## Density of Sr2ZrNbO6 (P4/mmm) as a function of pressure

Calculations with revPBE in SIESTA 5.4.2 were run to find the pressure that brings the density of Sr2ZrNbO6 (P4/mmm) to 5.67 g/cm³, within 0.04 g/cm³. For this search, the permitted settings are 0, 4, 8 and 16 GPa and no others.

The first run, at 0 GPa, gives 5.32 g/cm³. Because pressure raises the density, a value that is too low calls for a move toward 4 GPa. The run there gives 5.45 g/cm³. Drawing a straight line through the last two results puts the target near 10.8 GPa, so the next run is at 8 GPa. It gives 5.57 g/cm³. Since the last step did not go far enough, 16 GPa is tried next, giving 5.79 g/cm³. No setting reaches the target. The results for the neighbouring settings 8 GPa and 16 GPa lie on either side of 5.67 g/cm³, but neither is within the tolerance. Closest is 8 GPa, at 5.57 g/cm³. A straight line between the two results crosses 5.67 g/cm³ at about 11.6 GPa.